**Which of the gallium-doped crystals has the desired maximum gap near the Fermi level?**

Out of 13 gallium-doped crystals, we look for a crystal whose maximum gap near the Fermi level comes to 2.42 eV, allowing 0.10 eV. Its maximum gap near the Fermi level is computed candidate by candidate with r2SCAN in the unnamed code.

The table below lists, for each candidate, the distance to the site's neighbours obtained in earlier calculations.

```
candidate,crystal structure,defect,mean distance to neighbours (Å)
InCuTe2,I-42d,"Ga-doped, cell of 32 atoms",2.68
CdAg2GeTe4,I-42m,"Ga-doped, cell of 32 atoms",2.63
MgGeP2,Pna2_1,"Ga-doped, cell of 32 atoms",2.35
SiO2,I-42d,"Ga-doped, cell of 48 atoms",1.81
ZnSiN2,I-42d,"Ga-doped, cell of 40 atoms",2.00
AlAg2BS4,I-4,"Ga-doped, cell of 40 atoms",2.26
BiFeO3,R3c,"Ga-doped, cell of 40 atoms",2.01
Sc2GeTe4,I-4m2,"Ga-doped, cell of 35 atoms",2.98
AlIn6As7,Cm,"Ga-doped, cell of 28 atoms",2.49
Ba2ZrTiO6,Amm2,"Ga-doped, cell of 40 atoms",1.94
MgZnSe2,R3m,"Ga-doped, cell of 28 atoms",2.60
In2S3,R-3c,"Ga-doped, cell of 30 atoms",2.51
Zn2Cd2HgS5,R3m,"Ga-doped, cell of 40 atoms",2.41
```

The choice of candidates is guided by what earlier results show for gallium-doped crystals, namely that those with a larger distance to the site's neighbours mostly have a smaller maximum gap near the Fermi level.

For the first candidate, Ga-doped CdAg2GeTe4, the maximum gap near the Fermi level is found to be 0.21 eV. Being below the target, the result points toward a smaller distance to the site's neighbours, so we calculate Ga-doped AlAg2BS4 (2.26 Å) and find 2.46 eV. This is within the tolerance around the target of 2.42 eV, so the crystal sought has been found.